It is to be determined at which biaxial strain in the (10-10) plane a strain normal to the plane of 1.4 % ± 0.1 % is obtained for AlSb (wurtzite). PET-OMat-S calculations are run in UPET 0.3.1 for this. The runs are restricted to -2, -1, +1 and +2 %.

A starting run at +1 % yields -0.6 %.

Because a crystal that is stretched in a plane usually gets thinner across it, a value that is too low indicates on which side the next setting should lie. The setting -2 % was taken and yielded 1.4 %. Since the tolerance is satisfied, the search stops at this point, after two runs.